The goal is an in-plane stress of 2.9 GPa for Si7Sn2C (Cm), within 0.4 GPa. We change the biaxial strain in the (001) plane and calculate the in-plane stress with r2SCAN, using VASP. Pick the setting from this list: -2.4, -1.2, +1.2 and +2.4 %. Other values cannot be run.

The search starts at −1.2 %, with a result of −2.2 GPa. The value so far is too low. Since more stretching needs more tensile stress, we move to +2.4 %. It gives 4.1 GPa. We draw a straight line through the last two results. It meets the target at about +1.7 %. We run at +1.2 %, the closest setting we have, and get 2.1 GPa. The target 2.9 GPa lies between the results for +1.2 % and +2.4 %. These two settings are neighbours. Neither result is within the tolerance. The closest is +1.2 %, with 2.1 GPa. A straight line between the two results reaches the target at about +1.7 %.